**Which of the crystals of four elements has the maximum zone-centre phonon frequency without LO shift we want?**

Among 12 crystals of four elements, the aim is one with a maximum zone-centre phonon frequency without LO shift of 176.6 cm⁻¹, give or take 20.0 cm⁻¹. The maximum zone-centre phonon frequency without LO shift is calculated with MACE-MPA-0 in MACE for one candidate after another.

For every candidate, the mean nearest-neighbour distance is known from previous calculations:

```
candidate           mean nearest-neighbour distance (Å)
Y2PTe2Se (P-3m1)                                 2.8502
Ca3TiAs2C (P-6m2)                                2.6281
AlGa2As2N (Pm)                                   2.1965
Zr3Co3SiGe2 (P-6)                                2.5525
Ca2Ag2SbAs (Pmm2)                                2.8187
Li5ZrAs2N (P4/mmm)                               2.2732
InNi2CuSb (P3m1)                                 2.5330
HgSnCO (R3m)                                     2.0822
ScAlBi2O6 (R-3)                                  2.0577
Mg2ZrTiO6 (Fm-3m)                                2.1206
CoPtW2P2 (Pmn2_1)                                2.2555
Zr2Hf2CN3 (P3m1)                                 2.2857
```

Earlier results for crystals of four elements show that those with a larger mean nearest-neighbour distance mostly have a lower maximum zone-centre phonon frequency without LO shift, which helps guide the choice.

Starting with Ca3TiAs2C, the calculation gives 257.9 cm⁻¹. Since the value is above the target, Ca2Ag2SbAs follows, its mean nearest-neighbour distance of 2.8187 Å being larger. It returns 184.8 cm⁻¹. This is the crystal the search was looking for, found after two runs.